Pressure as a means of setting the lattice parameter a of MgSnS2 (P4/nmm)

This entry records the search for the pressure at which the lattice parameter a of MgSnS2 (P4/nmm) reaches 4.8770 Å, within 0.0070 Å. Each run is an rVV10 calculation performed in Quantum ESPRESSO 7.5. Calculations are available only at the following settings: 0, 2, 4 and 6 GPa.

The first run, at 2 GPa, gives 4.9243 Å. So far the result is too high. It is known that pressure usually shortens the lattice parameters. The search therefore moves to 4 GPa, which yields 4.8735 Å. This lies within the tolerance around the target of 4.8770 Å, and the search ends after two runs. If the runs are interpolated, a value of precisely 4.8770 Å corresponds to a setting of approximately 3.86 GPa.